An elastic constant C44 of 80.33 GPa, within 3.00 GPa, is the target for a search among 10 crystals of space group Pm-3m. The calculations use SevenNet-0 in SevenNet 0.13.0, one candidate after another.

Each candidate's mean nearest-neighbour distance, as found in earlier calculations, appears in the table below.

```
candidate  mean nearest-neighbour distance (Å)
Ca3PbF8                                  2.420
Ca3GeP                                   2.914
Zn4Te3Se                                 2.836
Ga3InN4                                  2.218
PdCu3N                                   2.100
Ca3SnSe                                  2.935
TaNb3C4                                  2.250
Zr3CrN4                                  2.266
Hf3AlC                                   2.430
Ca3ZnS4                                  2.799
```

Earlier results for crystals of space group Pm-3m show that those with a larger mean nearest-neighbour distance mostly have a lower elastic constant C44. This guides the choice among the candidates.

1. The calculation for Ca3SnSe comes first and yields 14.55 GPa.
2. Since the value lies below the target, Hf3AlC is chosen next for its smaller mean nearest-neighbour distance of 2.430 Å. It yields 29.66 GPa.
3. The result is too low. A crystal with a smaller mean nearest-neighbour distance follows, Ga3InN4 at 2.218 Å, and gives 152.34 GPa.
4. The last two results, joined by a straight line, call for a mean nearest-neighbour distance near 2.342 Å. Among those left, Zr3CrN4 (2.266 Å) is closest. It gives 81.43 GPa.

This crystal meets the target of 80.33 GPa within the tolerance and is the one that was looked for.